The elastic constant C11 across crystals of space group R3 that contain silicon and a match to the target

The question was which of these 11 crystals of space group R3 that contain silicon reaches an elastic constant C11 of 386 GPa, give or take 8 GPa. I worked through them one by one with PBEsol in the unnamed plane-wave code.

For each candidate, the formation energy is known from calculations done before:

```
candidate      formation energy (eV/atom)
Al3Co4Si                            -0.53
Si13Sn                               0.03
Ru4SiGe3                            -0.41
Ru4Si3Ge                            -0.60
Mg2HfSiO6                           -2.96
Ir4SiGe3                            -0.29
Co3IrSi4                            -0.69
MgZnSi2O6                           -2.54
Ru4Si3Sn                            -0.47
Sr2CaGa3Si3H3                       -0.46
Si13Ge                               0.00
```

I chose with one rule in mind: for crystals of space group R3 that contain silicon, earlier results show the formation energy and the elastic constant C11 mostly move in opposite directions, so a higher formation energy points to a lower elastic constant C11.

For Ir4SiGe3, my first calculation, I got 316 GPa. Too low. Next I took Co3IrSi4, whose formation energy is lower (-0.69 eV/atom), and got 382 GPa. So this one fits, and I did not need to look further.